# Locating a crystal of a given volume per atom among crystals that contain phosphorus

Among 16 crystals that contain phosphorus, we look for a volume per atom of 19.0 Å³, within 0.5 Å³, and run PBE in the unnamed plane-wave code on one candidate at a time. Each candidate comes with a known mean atomic mass, listed below.

| candidate | structure | mean atomic mass (u) |
|---|---|---|
| SnP5 | P4/mmm | 45.60 |
| Si2P | P4/mmm | 29.05 |
| Sn3P4 | Cmmm | 68.58 |
| GaIn2P3 | P1 | 65.38 |
| InP | I4/mmm | 72.90 |
| ZnSiP2 | chalcopyrite | 38.85 |
| NbP2 | I4_1/amd | 51.62 |
| BiP | CsCl type | 119.98 |
| Ga3AsP2 | P-4m2 | 57.67 |
| BP | zinc blende | 20.89 |
| AlInAsP3 | P-6m2 | 51.61 |
| W3Sn2P | R-3m | 136.65 |
| As2P3 | P-3m1 | 48.55 |
| Si2P3 | P-3m1 | 29.82 |
| SbP | wurtzite | 76.37 |
| Si3P4 | I-43d | 29.74 |

Earlier work on crystals that contain phosphorus shows the volume per atom mostly rising together with the mean atomic mass, so candidates with a higher mean atomic mass are expected to have a larger volume per atom.

1. Ga3AsP2 comes first and gives 21.8 Å³.
2. Since the value lies above the target, we choose a lower mean atomic mass and calculate ZnSiP2 (38.85 u), which gives 19.3 Å³.

This crystal meets 19.0 Å³, and the search concludes.